The question is which of 11 films with (11-20) faces has an ionisation energy of 5.068 eV, within 0.050 eV. Candidates were calculated one after another with PBEsol using VASP.

Values of the band gap, obtained in earlier calculations, are available for all candidates and are listed below.

| candidate | crystal structure | film | band gap (eV) |
|---|---|---|---|
| ZnGaTlO4(11-20) | R3m | 5.1 Å | 0.7 |
| VGaC2(11-20) | P6_3mc | 5.0 Å | 0.3 |
| Cd2Hg2Te3Se(11-20) | P3m1 | 6.8 Å | 1.3 |
| Ga3In2SbAs4(11-20) | R3m | 6.3 Å | 0.2 |
| InAuTe2(11-20) | P3m1 | 9.1 Å | 0.9 |
| Sc2SeSO(11-20) | P6_3mc | 7.1 Å | 1.7 |
| LiAg2BrCl2(11-20) | P3m1 | 3.8 Å | 2.6 |
| CuH(11-20) | wurtzite | 5.7 Å | 0.8 |
| ZnCd2Te2Se(11-20) | P3m1 | 8.8 Å | 1.4 |
| SiGe5C2(11-20) | P3m1 | 3.6 Å | 0.4 |
| In5As4P(11-20) | R3m | 4.3 Å | 1.5 |

In the search, use was made of the tendency, seen in earlier results for films with (11-20) faces, of a larger band gap to go mostly with a higher ionisation energy. The search was begun with In5As4P(11-20), for which 5.162 eV was obtained. As the value exceeded the target, ZnCd2Te2Se(11-20), whose band gap is smaller at 1.4 eV, was calculated next and gave 5.376 eV. Contrary to expectation, the result for ZnCd2Te2Se(11-20) lies further from the target, so the band gap alone is not decisive. Further candidates were then calculated. As the value exceeded the target, InAuTe2(11-20), whose band gap is smaller at 0.9 eV, was calculated next and gave 5.098 eV. This crystal is thus the one that was looked for, and no further candidates were calculated.